For Sb (R-3m), the strain along [11-20] under uniaxial stress giving a volume per atom of 32.198 Å³ within 0.007 Å³ is located with PBE calculations in SIESTA 5.4.2. Runs exist for 0, +0.5, +1 and +1.5 % and for no other setting.

The first run, at 0 %, gives 32.114 Å³. The current value is too low, and stretching a crystal usually gives it more volume. Accordingly, +1 % is tried next and yields 32.201 Å³.

The result matches the target of 32.198 Å³ within tolerance, and no further runs are needed. Exactly 32.198 Å³ corresponds, by interpolation between runs, to about +0.966 %.